Here the question is which of 10 sheets that contain selenium reaches an ionisation energy of 5.52 eV within 0.07 eV, answered by calculating one candidate at a time with PBE0@PBE in GPAW. The geometries used here come from an earlier relaxation with rev-vdW-DF2.

Each candidate's band gap has been obtained in earlier calculations. The values are summarised in the following table.

| candidate | form | band gap (eV) |
|---|---|---|
| WMoTe2Se2 | single layer | 2.4 |
| PbSe | 4 layers | 2.0 |
| GaSe | single layer | 3.5 |
| SnSe | 2 layers | 1.9 |
| GeSnSeS | 2 layers | 1.9 |
| ZrSeS | 4 layers | 2.1 |
| W2SeS3 | 2 layers | 2.5 |
| MoTeSe | 2 layers | 1.8 |
| PbSeO3 | single layer | 5.6 |
| PtSn3Se8 | 2 layers | 2.2 |

The choice of candidates was guided by earlier results for sheets that contain selenium, in which those with a larger band gap mostly show a higher ionisation energy. For WMoTe2Se2, the first candidate, the result is 5.39 eV. Since the value is below the target, the next choice is W2SeS3, whose band gap is larger at 2.5 eV. The result is 5.50 eV. Hence this crystal is the one being looked for, and no further candidates need to be examined.